# Finding the share of Si replaced by Sn at which Si3Ge7 (Imm2) has a given lattice parameter a

We want the lattice parameter a of Si3Ge7 (Imm2) to be 4.01 Å, within 0.01 Å. The question is which share of Si replaced by Sn gives this. Calculations with PBE in CP2K answer it. Calculations are available only at 0, 33.3, 66.7 and 100 %.

Start with 33.3 %. The calculation returns 4.09 Å. The value exceeds the target. A second point is needed to see the trend. At 66.7 % we get 4.18 Å.

A linear estimate from the last two runs gives about 4 %. The nearest available setting is 0 %. There we get 4.01 Å. That is within the tolerance, and no further run is needed.